# Searching crystals that contain indium for a target band gap

Here the question is which of 11 crystals that contain indium gives a band gap of 0.556 eV. A deviation of 0.100 eV is allowed. The band gap is calculated candidate by candidate, using evGW0@r2SCAN in VASP 6.6.1. The structures came from an earlier relaxation. That relaxation used r2SCAN.

For each candidate, the mean atomic mass is known in advance. It is shown below.

| candidate | structure | mean atomic mass (u) |
|---|---|---|
| In3SbP2 | I-4m2 | 88 |
| GaIn6P7 | R3 | 70 |
| InCu2BTe4 | I-4 | 95 |
| In6SbAsP4 | C222 | 84 |
| Sc2In2N3F3 | C2 | 42 |
| Hf2InCuO6 | R3 | 63 |
| AlGa2In2As5 | R3m | 77 |
| CuInS2 | I-42d | 61 |
| GaIn6As7 | R3 | 92 |
| Ga2InAg3S6 | C2/m | 64 |
| LiInSe2 | I-42d | 70 |

Earlier results cover crystals that contain indium. In them, the band gap is mostly smaller where the mean atomic mass is higher. This helps decide which candidate to try. The search begins with GaIn6P7. The band gap is 1.531 eV. Too high. The next candidate needs a higher mean atomic mass. That is In6SbAsP4, at 84 u. Its result is 0.673 eV. Draw a straight line through the last two results. It reaches the target near a mean atomic mass of 86 u. The closest remaining candidate is In3SbP2, with 88 u. Its result is 0.511 eV. The search ends here. This crystal is the one sought.